For AlGa3O6 (R3), we look for the share of Ga replaced by In that brings the band gap to 3.42 eV, within 0.08 eV. Each run uses HSE06@PBE in GPAW. Before these calculations, we relax the crystal structures with a different method, PBE. We can only run calculations at 0, 33.3, 66.7 and 100 %, so those are the settings we have to work with.

We begin with 33.3 %, which gives 3.98 eV.

We're above the target, but with a single run we can't tell which direction helps. So we run at 0 % and get 4.66 eV.

Fitting a straight line to the last two results, we land at roughly 61 %. The closest setting is 66.7 %, and there we get 3.47 eV.

We now hit 3.42 eV within the tolerance, which finishes the search after three runs.